Finding the biaxial strain in the (0001) plane at which MgZnO2 (P3m1) reaches a target electronic permittivity

The task is to tune the biaxial strain in the (0001) plane for MgZnO2 (P3m1) until its electronic permittivity is 3.83, give or take 0.01. Each run is a PBEsol calculation in VASP. Only 0, +1, +2 and +3 % can be used as settings.

We start at +2 %. The result is 3.86. Too high. With one point the direction is unclear. A second run at +3 % gives 3.90.

Draw a straight line through the last two points. It hits the target near +1.3 %. The next run is at +1 % and gives 3.83. This is within the tolerance. The search ends after three runs.